## Which of the crystals of three elements has the wanted effective electron mass

Task: pick out, from 11 crystals of three elements, one with an effective electron mass of 0.05 mₑ (within 0.01 mₑ). The effective electron mass comes from PBE+D3 runs in Quantum ESPRESSO, one crystal per run. Structural relaxation was done first, with PBE, not with the method used for the values here. Each candidate's minimum direct gap is already known from earlier work. Here they are.

```
candidate  structure  minimum direct gap (eV)
SiGe5N8          I-4                      2.1
GaIn5P6         P3m1                      0.4
Zn4CdS5        I-4m2                      1.7
SnCO4            I-4                      3.3
Ge2N2O        Cmc2_1                      2.6
Al2SbAs          R3m                      0.4
Cs3BrCl2       P-6m2                      4.4
GaInP2         P-4m2                      0.7
MgSiAs2       Pna2_1                      1.5
Al2CS            R3m                      1.8
Zn4CdSe5       I-4m2                      0.9
```

In crystals of three elements, minimum direct gap and effective electron mass mostly move together. Those with a larger minimum direct gap tend to have a larger effective electron mass. We choose with this in mind.

We begin with GaInP2. It gives 0.07 mₑ.

Too high. The next candidate should have a smaller minimum direct gap. We take GaIn5P6 (0.4 eV), which gives 0.05 mₑ.

This is the crystal we were looking for.